Goal: find the strain along [110] under uniaxial stress at which the uniaxial stress of Fe4Co2NiPd (P4mm) reaches -2.2 GPa, within 0.2 GPa. Calculations with PBEsol in VASP. The grid of settings is fixed at -2, -1, +1 and +2 %, so every run has to use one of these.

First run at +1 % gives 1.5 GPa. Current result: too high. Because more stretching needs more tensile stress, -2 % is the setting to try next. The run gives -2.7 GPa.

Between -2 % and +1 % the target is crossed, so -1 % is tried: -1.5 GPa. The target of -2.2 GPa is bracketed by the neighbouring settings -2 % and -1 %, yet both results miss the tolerance. The nearer one is -2 %, giving -2.7 GPa. A straight line between them reaches -2.2 GPa at about -1.6 %. No available setting meets the target.